## The lattice parameter a of ZnSe3N (C2/m) as a function of pressure

Calculations with PBE+D3(BJ), performed in CP2K 2026.2, are used to determine the pressure at which the lattice parameter a of ZnSe3N (C2/m) equals 5.8906 Å to within 0.0060 Å. Calculations are available only at the following settings: 0, 1.5, 3 and 4.5 GPa.

At 0 GPa, the initial calculation yields 5.9381 Å. The result up to this point is too high. Given that pressure usually shortens the lattice parameters, the setting 3 GPa is examined next. It gives 5.8512 Å. Drawing a straight line through the two most recent points, one expects the target at roughly 1.6 GPa. The run at 1.5 GPa, the nearest available setting, gives 5.8925 Å. With this result inside the tolerance, the search is complete after three runs.